## Finding the crystal among crystals that contain oxygen with the wanted mean nearest-neighbour distance

Among 15 crystals that contain oxygen, we are looking for a mean nearest-neighbour distance of 2.876 Å, within 0.020 Å, calculating one candidate after another with LDA in ABINIT. The table gives the known mean atomic mass of each candidate.

| candidate | mean atomic mass (u) |
|---|---|
| PbO2 (rutile) | 79.73 |
| Al3GaO6 (R3) | 24.67 |
| MgTiO3 (P4mm) | 24.03 |
| AlAgO2 (P6_3/mmc) | 41.71 |
| AlInO3 (R3c) | 37.96 |
| Ba4SO3 (Pm-3m) | 78.67 |
| BaSnO3 (cubic perovskite) | 60.81 |
| SiO2 (P6_222) | 20.03 |
| Al2O3 (Cmcm) | 20.39 |
| ZrSi3O8 (P2/m) | 25.29 |
| BaCu2O2 (I4_1/amd) | 59.28 |
| TiO2 (rutile) | 26.62 |
| Ga2CO (P-6m2) | 41.86 |
| BaMoO4 (I4_1/a) | 49.55 |
| Al2O3 (Cmc2_1) | 20.39 |

In earlier results for crystals that contain oxygen, those with a higher mean atomic mass have tended to show a larger mean nearest-neighbour distance, and we use that to choose the next candidate. Our first calculation, for BaMoO4, gives 1.918 Å. The result is below the target, so the next pick has a higher mean atomic mass. That is Ba4SO3, with 78.67 u, and it gives 2.865 Å. This crystal meets the target of 2.876 Å, which completes the search.